**Finding the biaxial strain in the (001) plane that gives Zr4Cr2C3N3 (P4mm) a chosen maximum atomic spin moment**

The maximum atomic spin moment of Zr4Cr2C3N3 (P4mm) is to be brought to 2.42 μB, within 0.01 μB, by choosing the biaxial strain in the (001) plane. PBE calculations in GPAW 26.7.0 are used. The possible settings are -2, 0, +1 and +2 %. Values between them were not calculated.

The search starts at 0 %. This gives 2.36 μB. The value is too low. With only one run, the direction is unclear. A run at +1 % gives 2.37 μB.

The value moved toward the target but did not reach it. So +2 % is tried next. It gives 2.42 μB. The result lies within the tolerance. No further runs were needed.